The aim is the biaxial strain in its plane at which W3Se2S4 (single layer) has a film height of 3.267 Å, to within 0.005 Å. Calculations use PBEsol in GPAW. The available settings are 0, +1.5, +3 and +4.5 %. No other setting can be run.

First, 0 %: the run gives 3.303 Å. The first run used the setting at one end of the range, and its result was too high. Only settings on one side remain, so the next run used +3 %, which gave 3.235 Å.

A straight line through the last two runs reaches the target at about +1.6 %. The nearest available setting, +1.5 %, gives 3.268 Å. This is within the tolerance. The search is complete after three runs.

The table below lists every run described above, in the order in which they were made.

```json
[
  {"strain (%)": 0, "height (Å)": 3.303},
  {"strain (%)": 3, "height (Å)": 3.235},
  {"strain (%)": 1.5, "height (Å)": 3.268}
]
```